Among 12 crystals that contain calcium, one with a volume per atom of 17.0 Å³ to within 0.4 Å³ was sought. Candidates were calculated one at a time with PBEsol in GPAW. The mean atomic mass is already known for every candidate and is listed below.

```
candidate,structure,mean atomic mass (u)
CaLiTl2,F-43m,113.94
SrCa3O4,C2/m,33.98
CaZrNi4Ge4,C2/m,65.66
SrCaCdPt2,Imm2,126.05
KCaF3,cubic perovskite,27.23
CaCd2,P6/mmm,88.30
CaZnC2O6,R-3,22.55
CaMgSi,P4/nmm,30.82
CaWS4,I4_1/a,58.69
CaNiAuP2,I-4m2,71.54
Ca4SeO3,Pm-3m,35.91
CaMgAsI,Pmm2,66.55
```

For crystals that contain calcium, earlier results indicate that the volume per atom is mostly larger where the mean atomic mass is higher. This relation was used to choose candidates. First in line is SrCa3O4, yielding 14.4 Å³. Since the value is below the target, the next choice is CaWS4, whose mean atomic mass is higher at 58.69 u. The result is 23.3 Å³. The linear estimate based on the last two results is a mean atomic mass of about 41.20 u. Of the candidates not yet calculated, Ca4SeO3 (35.91 u) lies nearest and yields 17.2 Å³. Hence this crystal is the one being looked for, and no further candidates need to be examined.